Finding the biaxial strain in the (001) plane that gives TiAlCoCu (P4mm) a desired volume per atom

This section seeks the biaxial strain in the (001) plane at which TiAlCoCu (P4mm) attains a volume per atom of 12.77 Å³, to within 0.01 Å³, using PBEsol as implemented in VASP. Calculations are available only at -0.8, 0, +0.8 and +1.6 %, so the answer can be given only in terms of these settings.

The first run, at +0.8 %, gives 12.74 Å³.

The present value is too low. Given that stretching a crystal usually gives it more volume, the appropriate step is towards +1.6 %, and the run at that setting returned 12.81 Å³. Since the target of 12.77 Å³ falls between the results at +0.8 % and +1.6 %, two adjacent settings, and neither is within the tolerance, the search concludes without a match. The nearer of the two is +0.8 %, which gave 12.74 Å³, and a linear interpolation suggests that the target would be reached near +1.14 %.